This search uses PBE in CP2K to find the biaxial strain in the (001) plane at which AlCuAgPt (Pmmm) reaches a mean nearest-neighbour distance of 2.715 Å within 0.005 Å. The available settings are -1, 0, +1 and +2 %. Any answer therefore has to be one of these values.

The first run, at +1 %, gives 2.699 Å. The result so far is too low. Since stretching a crystal usually moves its atoms apart, the next setting should lie on the side that corrects this, so we ran +2 %, which gave 2.726 Å. No available setting gives a result within the tolerance. The neighbouring settings +1 % and +2 % bracket the target of 2.715 Å, yet both miss it. Of the two, +2 % comes closest, at 2.726 Å. Interpolating linearly between them, we would expect the target near +1.6 %.